We search for the strain along [001] under uniaxial stress that brings the mean nearest-neighbour distance of C (diamond) to 1.5189 Å, with a tolerance of 0.0005 Å. Each run uses LDA in GPAW 26.7.0. The calculations can be set up for the following settings and no others: -3, -2, -1 and 0 %.

The first run, at 0 %, gives 1.5295 Å. It is known that stretching a crystal usually moves its atoms apart. The value so far is too high, so the next run uses -2 %, with a result of 1.5221 Å.

The linear estimate from the last two runs is about -2.9 %. We use the closest setting, -3 %, and get 1.5186 Å. The result lies within the tolerance, and the target of 1.5189 Å is met after three runs.